Finding the biaxial strain in the (001) plane that sets the volume per atom of Ta3VW2N6 (Pmm2)

The target is a volume per atom of 9.906 Å³ for Ta3VW2N6 (Pmm2), with a tolerance of 0.030 Å³. The biaxial strain in the (001) plane is varied, and each setting is calculated with PBEsol in VASP. Only the values -1.5, 0, +1.5 and +3 % can be sampled in the calculations.

The search begins at 0 %, which gives 10.123 Å³.

The value so far is too high. We know that stretching a crystal usually gives it more volume. The next run therefore used -1.5 %. It gave 9.911 Å³. This is within the tolerance of the target. The search ends here.